So, for AlAs (zinc blende), we're looking for the thickness of a film with (110) faces where the band gap comes out at 0.94 eV, within 0.03 eV. Each run is a PBE calculation in GPAW. For the structures, we used ones already relaxed with PBEsol, a separate method from the one used here. Here the choice is fixed in advance: a run is possible at 6, 10, 14.1 and 18.1 Å and at no other setting.

First we try 14.1 Å, which gives 0.82 eV. That's too low, and from one run we can't tell which way to move, so the next run is at 18.1 Å. It gives 0.93 eV. So we are within the tolerance of the target and can stop here.